## A search for a set formation energy across crystals of four elements

We calculate the formation energy of 10 crystals of four elements one by one with MACE-MPA-0 in MACE until one lands within 0.1000 eV/atom of -2.0964 eV/atom. The table below lists the mean nearest-neighbour distance of each candidate from earlier calculations.

```
candidate	structure	mean nearest-neighbour distance (Å)
NaTi2BiO6	C2/m	1.9593
HfVNiSi2	I-4m2	2.4443
BaCaTi2O6	Pmm2	2.0223
SrRu2PbO6	Pmma	2.1117
Sr2AlBiO6	P4/mmm	2.1223
HfTi2N2O	I4mm	2.1256
GeSnPb7C7	P3m1	2.3167
NaInSO	Pmm2	2.2714
BaNaPdH3	P6_3/mmc	2.0559
LuYSi2O7	C2/m	1.7504
```

Earlier results for crystals of four elements show that a larger mean nearest-neighbour distance mostly goes with a higher formation energy. This guides the choice of the next candidate.

The first calculation, for NaInSO, returns a formation energy of -1.1683 eV/atom. That is too high, so the next candidate has a smaller mean nearest-neighbour distance: Sr2AlBiO6, at 2.1223 Å. It gives -2.3183 eV/atom. Fitting a straight line to the last two points gives a mean nearest-neighbour distance of roughly 2.1511 Å. Of the remaining crystals, HfTi2N2O comes closest at 2.1256 Å. It yields -2.0285 eV/atom. This crystal meets the target of -2.0964 eV/atom, so the search ends after three runs.